## Finding the share of Ca replaced by Pb at which CaSe (rock salt) reaches a target Debye temperature

The question: at which share of Ca replaced by Pb does the Debye temperature of CaSe (rock salt) reach 325.25 K, within 7.00 K? We answer it with PET-OMAD-S calculations in UPET 0.3.1. The available settings are 0, 25, 50, 75 and 100 %. No other values can be run.

The first run is at 75 %. It gives 197.65 K.

The value is too low. We do not yet know the direction, so we try 25 %. This gives 266.44 K.

Right direction, too short a step. Next run: 0 %. Result: 322.84 K.

That is close enough to 325.25 K. We stop here.

All runs so far are collected in the table below, in order.

| share replaced (%) | elastic Debye temperature (K) |
|---|---|
| 75 | 197.65 |
| 25 | 266.44 |
| 0 | 322.84 |